At which biaxial strain in the (001) plane does the density of TiNiGe2 (Pmn2_1) reach 7.317 g/cm³, within 0.010 g/cm³? This question is answered by calculations with r2SCAN in VASP 6.6.1. The setup permits calculations at -2.25, -1.5, -0.75 and 0 %, and no other values can be chosen.

The run at 0 % serves as a starting point and gives 7.094 g/cm³. It is known that stretching a crystal usually lowers its density. With the present value too low, the search therefore continues with -0.75 %, and the result is 7.169 g/cm³. The last two runs suggest, by a linear estimate, a setting of about -2.23 %. The closest one available is -2.25 %, and it yields 7.319 g/cm³. With this value the target of 7.317 g/cm³ is met within the tolerance, and the search is finished.